Adjusting the minimum direct gap of ZnCl2 (P4_2/nmc) by number of layers

This section follows a search for the number of layers at which the minimum direct gap of ZnCl2 (P4_2/nmc) equals 5.817 eV within 0.020 eV, using HSE06@PBE in GPAW 26.7.0. The atomic positions and cell shapes had already been relaxed with PBE+D3(BJ) before the present calculations. Runs exist for 1, 2, 3 and 5 layers and for no other settings, so the question has to be answered on this grid.

Our first run is at 2 layers. It gives 5.516 eV. The result is too low, but from one point we cannot yet see the direction. A second run at 5 layers gives 5.345 eV. Since the last step took us the wrong way, we go to the other side, to 1 layer, and obtain 5.819 eV. This result is close enough to the target of 5.817 eV, and the search stops after three runs.